The aim is to identify one of 9 crystals that contain rhenium with a density of states near the Fermi level of 0.856 states/eV per atom, accurate to 0.020 states/eV per atom, and LDA calculations in FLEUR are carried out candidate by candidate. Structural relaxation preceded the calculations and was performed with rVV10.

The mean atomic mass of every candidate is already known and is listed in the following table.

| candidate | structure | mean atomic mass (u) |
|---|---|---|
| Re2TeS3 | P3m1 | 99 |
| ReSbBr | P-6m2 | 129 |
| RePBr | P-6m2 | 99 |
| CrReS4 | P-6m2 | 61 |
| ReTeSe | P-3m1 | 131 |
| ReSnS4 | P-6m2 | 72 |
| ReSnSe2S2 | P-3m1 | 88 |
| ReMoS4 | P-6m2 | 68 |
| TaReTeSe3 | P3m1 | 122 |

Earlier results for crystals that contain rhenium show that those with a higher mean atomic mass mostly have a higher density of states near the Fermi level, and this trend guided the choice of candidates.

The search starts with ReSbBr, for which the calculation gives 1.097 states/eV per atom. The value lies above the target, which points to a candidate whose mean atomic mass is lower. For Re2TeS3, with 99 u, the result is 0.855 states/eV per atom. The crystal thus satisfies the requirement, and the search concluded after two runs.